To find the share of P replaced by Si at which the distance to the site's neighbours of B6AsP5 (Cm) comes to 1.957 Å, give or take 0.004 Å, I did a series of PBEsol runs in VASP 6.6.1. I have 0, 6.67, 10 and 20 % to choose from when setting up runs, and nothing in between.

I began with 6.67 % and got 2.012 Å. The result is too high. I made a second run at 10 % to find the direction, and it gives 2.014 Å. That step went the wrong way, so I tried 0 %, on the other side. It gives 1.959 Å. This meets the target of 1.957 Å within the tolerance, and I stopped after three runs.